This search addresses the strain along [001] under uniaxial stress at which Si2N2O (Cmc2_1) attains a band gap of 4.981 eV (tolerance 0.007 eV), using VASP 6.6.1 at the PBE level. Only the settings -1, -0.5, 0, +0.5 and +1 % were accessible to the calculations.

A value of 4.920 eV results from the initial calculation at 0 %.

Being too low, this value is followed by a second run at -0.5 %, which is needed to determine the direction of change and gives 4.954 eV.

A straight line through the last two runs reaches the target at about -0.90 %. The nearest available setting, -1 %, gives 4.985 eV.

With this value, the target of 4.981 eV is reached within the tolerance after three runs, and the search was stopped.